The aim is to find, among 12 crystals of space group Pm, one with a minimum direct gap of 1.19 eV to within 0.06 eV. Each candidate is calculated in turn with rev-vdW-DF2 in VASP 6.6.1.

Earlier calculations give the volume per atom of each candidate:

| candidate | volume per atom (Å³) |
|---|---|
| WMoTeS3 | 19.989 |
| Ge8TeSe4S3 | 23.207 |
| Cu2C2SN2O | 15.658 |
| W4Se5S3 | 19.593 |
| GeBiSbTe4 | 31.900 |
| Mg2CdSn5O8 | 17.554 |
| Ge3SnAsS2Cl | 23.581 |
| Mo4Te3Se5 | 22.429 |
| WMoBr4O4 | 25.027 |
| Au2C2SN2O | 17.825 |
| Ag2C2SN2O | 17.206 |
| Ge3PbSe3S | 24.106 |

In earlier results for crystals of space group Pm, the volume per atom and the minimum direct gap mostly moved in opposite directions, with a larger volume per atom matching a smaller minimum direct gap. This informs which candidate comes next.

We begin with WMoBr4O4, which gives 1.00 eV.

Too low. The next choice is Ge3SnAsS2Cl, whose volume per atom of 23.581 Å³ is smaller, and its result is 0.64 eV.

With Ge3SnAsS2Cl, the result moved away from the target despite its volume per atom. The volume per atom is therefore not all that counts, and we continue. Since the value is below the target, we turn to W4Se5S3, with a smaller volume per atom of 19.593 Å³. It returns 1.21 eV.

That meets the target of 1.19 eV within the tolerance. The search ends here, after three runs.